We seek the biaxial strain in the (0001) plane that brings the in-plane stress of AlInO3 (P6_3/mmc) to 4.4 GPa. The tolerance is 0.5 GPa. Calculations use LAK in VASP 6.6.1. Calculations are available only at -1.5, -0.75, +0.75 and +1.5 %.

Run one uses -0.75 % and gives -2.6 GPa. The value so far is too low. Since more stretching needs more tensile stress, the next run uses +1.5 %. It gives 4.5 GPa. This is within the tolerance of the target, so the search stops.